There are 14 films with (010) faces to choose from, and the one wanted has an electron affinity of 3.303 eV, to within 0.100 eV. Its electron affinity is found by calculations with HSE06@PBE in GPAW, done for one candidate after another. Before these calculations, the crystal structures were relaxed with PBEsol, which is another method. From previous calculations, the band gap is known for all of the candidates. These values are collected in the table.

| candidate | crystal structure | film | band gap (eV) |
|---|---|---|---|
| Sr2CN2Cl2(010) | C2/m | 4.2 Å | 4.31 |
| Al2In3As2P3(010) | Cm | 4.1 Å | 2.51 |
| PbCO3(010) | – | 8 Å, O at the surface | 5.12 |
| Si4GeSn(010) | Imm2 | 6.0 Å, H-capped | 1.76 |
| Si3GeH(010) | – | 13 Å, H-capped, H at the surface | 1.15 |
| TaInO4(010) | P2/c | 11.6 Å | 4.80 |
| YTlBr4(010) | Cmmm | 20.9 Å | 4.06 |
| GaIn2AsP2(010) | Imm2 | 6.1 Å | 0.98 |
| NaHO(010) | P2_1/m | 6.7 Å | 4.27 |
| Si3Ge(010) | Pmn2_1 | 7.8 Å, H-capped | 1.83 |
| Ge3Te2S(010) | Cm | 8.1 Å | 1.14 |
| AgBi2S3Br(010) | P2_1/m | 6.0 Å | 1.74 |
| Zn2CdHgS4(010) | Cm | 5.9 Å | 3.02 |
| Ga5SbAs4(010) | Cm | 8.2 Å | 1.50 |

Earlier results for films with (010) faces show that those with a larger band gap mostly have a lower value of the electron affinity. This was used to guide the choice of candidates.

1. The first candidate is PbCO3(010), and its electron affinity comes out as 2.835 eV.
2. The value is too low. The next choice is therefore Sr2CN2Cl2(010), which has a smaller band gap of 4.31 eV, and its result is 1.705 eV.
3. Here the rule of thumb fails, because the result for Sr2CN2Cl2(010) moved away from the target. The band gap alone does not decide the outcome, so the search continues. Since the result is below the target, a crystal with a smaller band gap is chosen next. This is Ga5SbAs4(010), whose band gap is 1.50 eV, and it gives 3.711 eV.
4. A straight line through the two latest results points to a band gap near 2.07 eV. The remaining candidate closest to this is Si3Ge(010) (1.83 eV). The calculation yields 3.272 eV.

Since this lies within the tolerance, this crystal is the one being searched for.